### Matching a required strain normal to the plane of Sc2GeTe2Se2 (I-4m2) through the biaxial strain in the (001) plane

For Sc2GeTe2Se2 (I-4m2), the biaxial strain in the (001) plane was varied to bring the strain normal to the plane to 0.17 %, within 0.03 %. Each run was a PBEsol calculation in GPAW 26.7.0. Because runs were possible at -1.6, -0.8, +0.8 and +1.6 % only, the search was restricted to this set of settings.

I started at +1.6 %, which gave -0.29 %.

At this point the value was too low. From physics, a crystal that is stretched in a plane usually gets thinner across it. Following this, -0.8 % was run next and gave 0.15 %. This result was close enough to the target of 0.17 %, and the search was stopped after two runs.